Exercise: a search through crystals of space group P4mm for a chosen minimum direct gap

We have 11 crystals of space group P4mm and want the one with a minimum direct gap of 3.48 eV, allowing 0.07 eV. The minimum direct gap is calculated with HSE06 in VASP 6.6.1 for one candidate at a time. Before these calculations, all structures were relaxed with PBE.

We already know the mean atomic mass of all candidates. They are listed below.

| candidate | mean atomic mass (u) |
|---|---|
| RbTaO3 | 62.88 |
| NaBiBr2F2 | 71.63 |
| BaSrTi2O6 | 41.67 |
| SrZrO3 | 45.37 |
| NaSn2BiO6 | 56.54 |
| ZrTi2Pb3O9 | 63.50 |
| BaCa2AsP | 64.68 |
| Ti2SnPb3O9 | 65.34 |
| BaSr2AsP | 83.69 |
| Ba2SrTi3O9 | 43.32 |
| Sr2ZrTiO6 | 41.03 |

Earlier results for crystals of space group P4mm show that those with a higher mean atomic mass mostly have a smaller minimum direct gap. We use this to guide the choice. Starting with RbTaO3, we get a minimum direct gap of 4.20 eV. We need a lower result, which points to a higher mean atomic mass. NaBiBr2F2, with 71.63 u, gives 2.42 eV. A straight line through the last two results puts the target at a mean atomic mass of about 66.42 u. Of the remaining candidates, Ti2SnPb3O9 (65.34 u) comes nearest, and it gives 3.50 eV. This lies within the tolerance of the target, so we have found our crystal.